Matching a required density of states near the Fermi level within a set of films with (11-20) faces

Here the search runs over 17 films with (11-20) faces. The aim is a density of states near the Fermi level of 0.659 states/eV per atom, within 0.050 states/eV per atom, and each candidate is calculated separately with PBEsol in VASP 6.6.1. For each candidate, the mean nearest-neighbour distance is already known from previous calculations, and the table below gathers them.

```
candidate        crystal structure                     film  mean nearest-neighbour distance (Å)
Y2HfB6(11-20)                    –  10 Å, Hf at the surface                                 2.04
VN(11-20)                  WC type                    6.8 Å                                 1.97
ZrWN2(11-20)                 P-6m2                    5.5 Å                                 2.10
NbSi3C4(11-20)                 R3m                    7.8 Å                                 1.86
IrRuSi4(11-20)                R-3m                    3.8 Å                                 2.35
WMoN2(11-20)                 P-6m2                    8.5 Å                                 2.11
TiTaSi2(11-20)               P-6m2                    8.7 Å                                 2.56
BaPtSb(11-20)                P-6m2                    4.5 Å                                 2.81
LuZrHf2(11-20)               P-6m2                    9.7 Å                                 3.03
Al2CS(11-20)                   R3m                    8.5 Å                                 1.96
La2CCl(11-20)                 R-3m                    3.8 Å                                 2.50
BaLu2Zr(11-20)               P-6m2                    3.5 Å                                 3.23
TaNbC(11-20)                  P3m1                    4.7 Å                                 2.09
TiSbO3(11-20)                  R3m                    8.5 Å                                 1.92
SnC(11-20)                    R-3m                    5.3 Å                                 1.79
TiNb3CN3(11-20)                R3m                    7.7 Å                                 2.05
FeCoPt(11-20)                 P3m1                    4.0 Å                                 2.40
```

Earlier results for films with (11-20) faces show that those with a larger mean nearest-neighbour distance mostly have a higher density of states near the Fermi level. This guides the choice of the next candidate.

For LuZrHf2(11-20), the first candidate, the calculation gives a density of states near the Fermi level of 1.104 states/eV per atom. Too high. Following the rule of thumb, we choose TiTaSi2(11-20), whose mean nearest-neighbour distance of 2.56 Å is smaller, and find 0.663 states/eV per atom. This crystal is therefore the one we were looking for.